Using optB88-vdW in CP2K 2026.2, we calculate the maximum zone-centre phonon frequency without LO shift of 11 crystals that contain iodine one at a time until one comes to 136.76 cm⁻¹, within 8.00 cm⁻¹. We already have the mean nearest-neighbour distance for each candidate from previous calculations:

| candidate | structure | mean nearest-neighbour distance (Å) |
|---|---|---|
| CsRbIBr | P4/mmm | 3.6381 |
| Ge3I4Br2 | P-3m1 | 3.0112 |
| La2I3Cl3 | Amm2 | 3.0570 |
| Pb3I5Br | P3m1 | 3.2630 |
| KScI2N2 | P4/mbm | 2.3300 |
| CsGeI2Br | Pmmm | 3.1484 |
| PbBiAsI2 | P-6m2 | 3.1340 |
| CsRbICl | P4mm | 3.4750 |
| InPbAsI2 | P-6m2 | 3.0260 |
| CsSnI2Br | Pmmm | 3.2980 |
| ScPbAsI2 | P-6m2 | 3.0198 |

For crystals that contain iodine, previous results suggest that the maximum zone-centre phonon frequency without LO shift is mostly lower where the mean nearest-neighbour distance is larger. The choice is guided by this.

The search begins with Ge3I4Br2, which gives 188.17 cm⁻¹. To bring the value down, we pick La2I3Cl3, whose mean nearest-neighbour distance of 3.0570 Å is larger. This yields 212.62 cm⁻¹. The result for La2I3Cl3 runs against the guide and away from the target, which shows that the mean nearest-neighbour distance alone does not settle the matter. The search continues. To bring the value down, we pick PbBiAsI2, whose mean nearest-neighbour distance of 3.1340 Å is larger. This yields 170.16 cm⁻¹. That is too high, so next we take a crystal with a larger mean nearest-neighbour distance: CsGeI2Br, whose mean nearest-neighbour distance is 3.1484 Å. It gives 132.53 cm⁻¹. This result is within the tolerance of the target value, so the search stops, having needed four runs.